# Matching a wanted lattice parameter b within crystals of space group P-1 that contain nickel

Which of 9 crystals of space group P-1 that contain nickel has a lattice parameter b of 6.557 Å, within 0.050 Å? We calculate the lattice parameter b one candidate at a time with PBE in VASP. The table below gives the known mean atomic mass of each candidate.

| candidate | mean atomic mass (u) |
|---|---|
| NiAsP3 | 45 |
| Li2NiW2O8 | 44 |
| ErMg2Mn6Ni3 | 60 |
| NiPdH4S2O10 | 22 |
| Hf3FeNi6 | 94 |
| Na2NiH4Se2O10 | 22 |
| Hf2VNi7 | 82 |
| Cd2CoNiSb8 | 110 |
| NiPd2PtSi4 | 72 |

Earlier results for crystals of space group P-1 that contain nickel show that those with a higher mean atomic mass mostly have a larger lattice parameter b, and this guided the choice of candidates.

The first calculation, for Cd2CoNiSb8, yields 6.626 Å.

With the result too high, the search moves to Hf3FeNi6, whose mean atomic mass of 94 u is lower, and obtains 6.579 Å.

Since this result lies within the tolerance, the crystal is the one sought, and no further candidates were needed.